### Determination of the strain along [100] under uniaxial stress required for a target uniaxial stress in Cu3AgO2 (Cmce)

Calculations at the PBEsol level with GPAW were used to find the strain along [100] under uniaxial stress for which the uniaxial stress of Cu3AgO2 (Cmce) equals 0.262 GPa to within 0.070 GPa. No runs are possible at settings other than -2, -1, +1 and +2 %.

A value of 0.566 GPa resulted from the initial run at +2 %. The value obtained so far was too high. Since more stretching needs more tensile stress, the search moved to +1 %, which gave 0.310 GPa. This is within the tolerance, and the search was therefore ended.